Selecting from crystals of space group P4/mmm that contain sulfur by bulk modulus

The question is which of 10 crystals of space group P4/mmm that contain sulfur has a bulk modulus of 68.9 GPa, within 3.0 GPa. The bulk modulus is calculated for one candidate at a time with LDA in VASP 6.6.1. Values of the volume per atom from earlier calculations are available for all candidates and are collected below.

| candidate | volume per atom (Å³) |
|---|---|
| Ge2SeS | 19.897 |
| BaNbSO2 | 16.318 |
| SrNbSO2 | 15.616 |
| SeS | 18.875 |
| CaNbSO2 | 15.175 |
| Zn2SeS | 16.633 |
| GeSnS2 | 21.084 |
| Sn2SeS | 24.466 |
| PbSnS2 | 24.088 |
| Cd2SeS | 20.479 |

The choice of the next candidate is guided by earlier results for crystals of space group P4/mmm that contain sulfur, in which a larger volume per atom is mostly accompanied by a lower bulk modulus.

The first calculation concerns CaNbSO2. Its bulk modulus comes out at 150.9 GPa.

The result lies above the target. Moving to a larger volume per atom, the next candidate is PbSnS2 (24.088 Å³), which gives 66.4 GPa.

With this result inside the tolerance, the search identifies this crystal as the one sought.